This search goes through 10 crystals that contain gallium until one reaches a minimum direct gap of 2.277 eV within 0.050 eV. Calculations use HSE06 in VASP 6.6.1, one candidate at a time. The crystal structures were relaxed beforehand with r2SCAN.

The table below lists the known mean atomic mass for every candidate.

\begin{tabular}{lr}
\hline
candidate & mean atomic mass (u) \\
\hline
AlGaBP3 (P3m1) & 33.41 \\
YGa5N6 (P-3m1) & 43.46 \\
Al5GaSb6 (P3m1) & 77.93 \\
Ga4SbAs2P (P-42m) & 72.68 \\
Al5GaP6 (P-4m2) & 32.54 \\
Al2GaSbAs2 (I-4m2) & 65.88 \\
Ga2In5Sb7 (R3m) & 111.85 \\
Sc3Al3Ga2P8 (Cmm2) & 37.69 \\
Ga2In3As5 (C2) & 85.85 \\
AlGaTe2 (I4/mcm) & 87.98 \\
\hline
\end{tabular}

Previous results for crystals that contain gallium show mean atomic mass and minimum direct gap moving in opposite directions in most cases, with a higher mean atomic mass usually paired with a smaller minimum direct gap. This guides the selection.

We start with Ga4SbAs2P. Its minimum direct gap comes out as 0.921 eV. The result is below the target. We move to a lower mean atomic mass and try AlGaBP3 (33.41 u), which gives 1.878 eV. That is too low, so a crystal with a lower mean atomic mass comes next: Al5GaP6, with a mean atomic mass of 32.54 u. It gives 2.290 eV. It is the crystal that was looked for, found after three runs.